**Finding the thickness of a film with (11-20) faces that gives a target electron affinity for InHgPSe (R3m)**

Target: electron affinity of InHgPSe (R3m) equal to 4.54 eV within 0.01 eV, varying thickness of a film with (11-20) faces. Method r2SCAN+SOC, code unnamed. The input structures are HSE06-relaxed. Only 6.3, 8.4, 10.5 and 12.6 Å can be run, and nothing in between.

The initial calculation at 10.5 Å gives 4.45 eV.
Below the target, and one run cannot tell which way to move. At 8.4 Å: 4.31 eV.
Wrong direction. Going to the other side, at 12.6 Å, gives 4.54 eV.
The target was 4.54 eV, and this result is within the tolerance, which ends the search.